The aim here is to find the pressure at which the maximum zone-centre phonon frequency without LO shift of ZnSe (zinc blende) reaches 213.85 cm⁻¹ within 0.60 cm⁻¹, using HSE06 calculations in VASP. Runs are available at 0, 0.5, 1 and 2 GPa and at no other settings, which means the setting in question can only be one of these.

The first run, at 0 GPa, gives 202.48 cm⁻¹. The first run sat at one end of the available settings, and its value came out too low. That left settings on one side only, so the search moved to 1 GPa, which gave 208.31 cm⁻¹.

Drawing a straight line through the two most recent points puts the target at roughly 1.95 GPa, and the run at 2 GPa, the nearest available setting, yields 213.98 cm⁻¹. This lies within the tolerance, so the search ends here after three runs.